Strain along [010] under uniaxial stress required for a given uniaxial stress in WP2 (C2/m)

The strain along [010] under uniaxial stress at which WP2 (C2/m) attains a uniaxial stress of 4.599 GPa, within 0.500 GPa, is sought through calculations with PBEsol in GPAW. Values exist only at -1.6, -0.8, +0.8 and +1.6 %, with no intermediate settings.

At −1.6 % the result is −4.816 GPa. The result is too low, and because more stretching needs more tensile stress, the correction points toward +0.8 %. The run there gives 2.330 GPa.

A straight line through the last two runs reaches the target at about +1.56 %, and the nearest available setting, +1.6 %, gives 4.483 GPa. The target of 4.599 GPa is thus met within the tolerance.